### Search among crystals of four elements for a set maximum zone-centre phonon frequency without LO shift

Among 13 crystals of four elements, one with a maximum zone-centre phonon frequency without LO shift of 298.4 cm⁻¹ (tolerance 20.0 cm⁻¹) is sought. The maximum zone-centre phonon frequency without LO shift is calculated candidate by candidate using PET-MAD-S 1.6 in UPET. Earlier calculations give the following mean nearest-neighbour distance for the candidates:

| candidate | structure | mean nearest-neighbour distance (Å) |
|---|---|---|
| GaBiTeS2 | Imm2 | 2.4677 |
| Cd3BiAs2P | P-6m2 | 2.6163 |
| Zn2PbSeS2 | P3m1 | 2.4546 |
| ZrTiNbN3 | Imm2 | 2.1739 |
| MgGaInO4 | R3m | 1.9840 |
| Ba3ZrSn2O9 | P-3m1 | 2.2424 |
| Mg2SiSnN4 | I-4 | 1.8847 |
| Ag2Au2PdSb | P-4m2 | 2.7676 |
| ZrTiSiGe | Pmmm | 2.6891 |
| Ag2AuAsCl6 | Fm-3m | 2.6811 |
| Cd3TeSeS | P3m1 | 2.6325 |
| TiZn2AuPd4 | R-3m | 2.6120 |
| VWCO | R3m | 2.0998 |

Among crystals of four elements, a larger mean nearest-neighbour distance has mostly gone with a lower maximum zone-centre phonon frequency without LO shift in earlier results. The search uses this to pick the next candidate.

The search starts with TiZn2AuPd4, which gives 221.0 cm⁻¹. The value is below the target. The next candidate has a smaller mean nearest-neighbour distance: Zn2PbSeS2, at 2.4546 Å, which gives 312.4 cm⁻¹. With this result the crystal sought has been found, and the search ends.